It was to be determined which of 13 crystals of three elements has a volume per atom of 15.70 Å³ within 0.70 Å³. Candidates were calculated one after the other using SIESTA at the RPBE level. The table below gives the previously known mean atomic mass of each candidate.

```
candidate	mean atomic mass (u)
Ga3SbP2 (Imm2)	65.5
NbWMo2 (Imm2)	117.2
La3InN (Pm-3m)	109.1
AlIn3As4 (Pmm2)	83.9
In3As2P (P3m1)	87.5
Zr2GeO6 (C2)	39.0
HfSi3O8 (Cmmm)	32.6
Si9GeSn6 (R3m)	64.9
W2MoO9 (P4/mmm)	50.6
TiAl2Ag (Heusler)	52.4
LiTaO3 (R3c)	47.2
ZrSiO4 (P321)	30.6
Ta3SbO10 (Pmm2)	58.9
```

For crystals of three elements, it was found earlier that the volume per atom is mostly larger where the mean atomic mass is higher. This trend is used in selecting candidates. The first candidate was W2MoO9, for which a volume per atom of 14.17 Å³ was obtained. Since the last result was too low, a candidate with a higher mean atomic mass was taken. For Ta3SbO10 (58.9 u), 14.51 Å³ was obtained. A linear estimate from the last two results placed the target at a mean atomic mass of about 87.9 u. The nearest candidate left was In3As2P (87.5 u), which gave 29.89 Å³. A linear estimate from the last two results indicated a mean atomic mass of about 61.1 u. The nearest remaining candidate, Si9GeSn6 (64.9 u), yielded 26.99 Å³. The search was ended without a match. From the results obtained so far and the rule by which the search was guided, the mean atomic mass of the wanted crystal is expected to lie between 58.9 u and 64.9 u, but none of the untried candidates falls in that interval. The closest result was obtained for Ta3SbO10, with 14.51 Å³.